Search over biaxial strain in the (0001) plane for a target band gap in GaInP2 (R3m)

For GaInP2 (R3m), the goal is a band gap of 1.498 eV within 0.008 eV, and the biaxial strain in the (0001) plane that gives it is sought through mBJ calculations in VASP 6.6.1. The crystal structures had been relaxed with PBE before these calculations. Only the settings -0.75, 0, +0.75 and +1.5 % were available for the runs.

A first run is made at +0.75 % and gives 1.447 eV. A second run at 0 % is needed, because the value is too low and one point alone does not show the direction. It gives 1.502 eV. With this value inside the tolerance, the search stops after two runs.